### Searching crystals of space group Imma for a wanted mean nearest-neighbour distance

The question was which of 11 crystals of space group Imma had a mean nearest-neighbour distance of 1.9615 Å, within 0.0300 Å. We calculated the mean nearest-neighbour distance one candidate at a time, with SevenNet-l3i5+D3(BJ) in SevenNet 0.13.0. The mean atomic mass did not need calculating. It was known for all candidates, as follows.

\begin{tabular}{lr}
\hline
candidate & mean atomic mass (u) \\
\hline
MgSnO2 & 43.8 \\
BaZrSn2O7 & 52.5 \\
NbBiTe4 & 135.4 \\
BiSbBr2O2 & 87.1 \\
LaYI2O2 & 85.6 \\
Y2BiSbO7 & 56.4 \\
BaZrGe2O7 & 44.2 \\
BaZrSi2O7 & 36.1 \\
BaGe2SnO7 & 46.7 \\
GeSnBi2O7 & 65.6 \\
AlInO3 & 38.0 \\
\hline
\end{tabular}

We relied on a trend seen in crystals of space group Imma. Where the mean atomic mass was higher, the mean nearest-neighbour distance was mostly larger too. The next candidate was picked on that basis.

1. LaYI2O2 was calculated first. The mean nearest-neighbour distance was 2.6495 Å.
2. Too high. The next candidate needed a lower mean atomic mass. BaZrSi2O7 had 36.1 u and gave 1.9065 Å.
3. We drew a straight line through the last two results. It reached the target at a mean atomic mass of about 39.8 u. The closest remaining candidate was AlInO3 (38.0 u). It gave 1.9452 Å.

That was within the tolerance, so this crystal was the one sought. No more crystals were tried.